### The substitution energy across tin-doped crystals: finding a match to a target

Which of 16 tin-doped crystals has a substitution energy of 5.805 eV, to within 0.300 eV? We calculate the substitution energy with r2SCAN in the unnamed plane-wave code, one candidate at a time. Earlier calculations give the following values of distance to the site's neighbours for the candidates.

```
candidate,crystal structure,defect,mean distance to neighbours (Å)
ScTlS2,P6_3/mmc,"Sn-doped, +1% biaxial strain in the (0001) plane, cell of 32 atoms",2.6453
GaInAs2,R3m,"Sn-doped, cell of 28 atoms",2.7036
Ga2Mo2C,P6_3/mmc,"Sn-doped, cell of 40 atoms",2.9334
GaIn3SbP3,R3m,"Sn-doped, cell of 32 atoms",2.6642
MgTa2O6,P4_2/mnm,"Sn-doped, cell of 36 atoms",2.0532
MgGaInO4,R3m,"Sn-doped, cell of 28 atoms",2.1330
Al7As5P2,R3m,"Sn-doped, cell of 42 atoms",2.6113
Y2AgAuO4,P-6m2,"Sn-doped, cell of 32 atoms",2.1653
Sc2GaInO6,R3,"Sn-doped, cell of 40 atoms",2.0997
YScAlInO6,R3,"Sn-doped, cell of 40 atoms",2.0604
HfTiN2,P-6m2,"Sn-doped, cell of 36 atoms",2.2146
CdP2,Pna2_1,"Sn-doped, cell of 24 atoms",2.4958
Ga2CuAsSe2,I-4m2,"Sn-doped, cell of 54 atoms",2.5213
In3Sb2P,P3m1,"Sn-doped, cell of 24 atoms",2.8426
HfNi2Si2,I4/mmm,"Sn-doped, cell of 25 atoms",2.4567
Ag3SbS3,R3c,"Sn-doped, cell of 42 atoms",2.5454
```

Earlier results for tin-doped crystals show that those with a larger distance to the site's neighbours mostly have a lower substitution energy. This guides the choice of the next candidate.

For the first candidate, Sn-doped Ga2CuAsSe2, the calculation gives 1.717 eV. The result lies below the target. We therefore move to Sn-doped MgTa2O6, with a smaller distance to the site's neighbours of 2.0532 Å, and obtain 6.819 eV. A linear estimate based on the last two results suggests a distance to the site's neighbours of about 2.1462 Å. We therefore calculate Sn-doped MgGaInO4, whose distance to the site's neighbours of 2.1330 Å is the nearest remaining, and find 1.392 eV. The linear estimate from the last two results places the target near a distance to the site's neighbours of 2.0681 Å. The closest remaining candidate is Sn-doped YScAlInO6, at 2.0604 Å, which yields 5.817 eV. That matches 5.805 eV within the tolerance, so this crystal is the one sought, found after four runs.